# Finding a target band gap among crystals of space group Cm

Among 8 crystals of space group Cm, the question is which has a band gap of 2.418 eV, within 0.030 eV. To answer it, candidates are calculated in turn with HSE06 in VASP. The crystal structures were relaxed beforehand with rev-vdW-DF2, a different method from the one used for the values here. The mean atomic mass of each candidate is already known and is listed in the table below.

| candidate | mean atomic mass (u) |
|---|---|
| Ge8TeSe3S4 | 67.11 |
| GaAgTeSe | 96.04 |
| Ge8Te3SeS4 | 73.19 |
| Ge2Bi3SbTe8 | 136.77 |
| GeSb2Te4 | 118.08 |
| GeSnO2 | 55.83 |
| Sn8Se5S3 | 90.04 |
| Ge4TeSeS2 | 70.15 |

Within crystals of space group Cm, the band gap has mostly been smaller where the mean atomic mass is higher, according to earlier results. This rule, limited to crystals of space group Cm, steers the choice of candidates. We begin with Ge4TeSeS2. Its band gap comes out as 1.199 eV. That is too low, so the next candidate has a lower mean atomic mass: GeSnO2, with 55.83 u. It gives 2.411 eV. This crystal meets the target of 2.418 eV, and the search stops after two runs.